Using PBE in VASP 6.6.1, we look for the pressure that brings the minimum optical phonon frequency of Sc3GaO6 (R-3) to 175.3 cm⁻¹, within 2.0 cm⁻¹. We restrict the search to 0, 3, 6 and 12 GPa, since these are the only settings at which a run is possible.

We begin at 6 GPa, which gives 171.6 cm⁻¹.

The result is below the target. To find the direction, we run at 0 GPa as well, and obtain 159.7 cm⁻¹.

That moves us away from the target. We turn round and run at 12 GPa, which gives 180.2 cm⁻¹.

We find no setting within the tolerance. The results for 6 GPa and 12 GPa enclose the target, 175.3 cm⁻¹, and 6 GPa lies closest at 171.6 cm⁻¹. Drawing a straight line between the two, we estimate the target at about 8.6 GPa.

All runs from the steps above appear below, listed in the order we made them.

```
pressure (GPa)  min. optical phonon at Γ (cm⁻¹)
6                                         171.6
0                                         159.7
12                                        180.2
```